Which biaxial strain in the (0001) plane gives Hf5CN4 (R-3m) a volume per atom of 11.438 Å³, within 0.020 Å³? Calculations with PBEsol, carried out in SIESTA 5.4.2, settle this. Runs can be carried out at -2.4, -1.6, -0.8 and 0 %, and at no other setting.

The initial run is made at 0 % and gives 11.593 Å³. The value so far is too high. It is known that stretching a crystal usually gives it more volume. The next run therefore uses −1.6 %, which gives 11.373 Å³. A linear estimate based on the two most recent runs gives about −1.13 %. The nearest setting available is −0.8 %, and the result there is 11.482 Å³. No available setting meets the target of 11.438 Å³. The results for −1.6 % and −0.8 % lie on either side of it. −0.8 % comes closest, at 11.482 Å³. Linear interpolation places the target near −1.12 %.